# Solution: a crystal among crystals of space group R3m with a set minimum optical phonon frequency

Among 16 crystals of space group R3m, we look for one with a minimum optical phonon frequency within 3 cm⁻¹ of 97 cm⁻¹. Calculations with PET-MAD-S 1.6 in UPET are run for one candidate at a time. From earlier calculations we know the bulk modulus of each candidate. These values are collected below.

```
candidate    bulk modulus (GPa)
Ga4InSb3As2                51.8
HfSi4GeN8                 256.2
AlInBiP                    51.5
Mg3PbTe2Se2                51.1
Ga3In2Sb5                  45.0
SiSnPb3                    39.5
Mg3Cd5SeS7                 58.1
HfZnP2                     70.1
Ge4Pb7C3                   54.1
Si3Ge4Pb                   65.2
Au4PbP10                   77.6
VGe2Sb                     54.7
Al4SiC2                   103.0
CuGeAsSe                   66.1
ZrGe2N4                   199.0
Zn5Te2Se2S                 56.5
```

For crystals of space group R3m, earlier results show that bulk modulus and minimum optical phonon frequency mostly rise together: a higher bulk modulus usually means a higher minimum optical phonon frequency. The choice follows from this. The first candidate is Mg3Cd5SeS7, with a minimum optical phonon frequency of 21 cm⁻¹. The value falls short of the target, which points to a crystal with a higher bulk modulus. ZrGe2N4 has 199.0 GPa, and its calculation gives 96 cm⁻¹. The search is therefore complete after two runs, and this crystal is the answer.